Calculations with LDA in GPAW are carried out on 9 films that contain arsenic, one at a time, to find one with an electron affinity of 5.39 eV, within 0.03 eV. Prior to these calculations, all structures were relaxed with PBEsol. For all candidates, the band gap has already been calculated. The values are collected below.

```
candidate        crystal structure                    film  band gap (eV)
InAs(110)              zinc blende                  10.7 Å          0.609
AlInSbAs(11-20)               P3m1                  13.0 Å          0.732
Al3AsP2(11-20)                P3m1                   5.9 Å          0.286
Ga2AsN(11-20)                    –  7 Å, As at the surface          0.578
GaIn2Sb2As(100)               Imm2                   8.8 Å          0.759
RhAsTe(001)                  P2_13                   6.2 Å          0.298
Ga3SbAsP(11-20)               P3m1                   4.1 Å          1.373
In3Sb2As(100)                I-4m2                   9.1 Å          0.542
Na2Mg2SbAs(110)               Pmma                   4.5 Å          0.973
```

Earlier results for films that contain arsenic show that those with a larger band gap mostly have a smaller electron affinity. This relation is used to guide the choice of candidates. The search begins with GaIn2Sb2As(100). Its electron affinity is calculated to be 3.93 eV. This is too low, so a crystal with a smaller band gap is chosen next: Al3AsP2(11-20), with a band gap of 0.286 eV. It gives 5.37 eV. With this result the search is complete after two runs. The crystal matches 5.39 eV within the tolerance.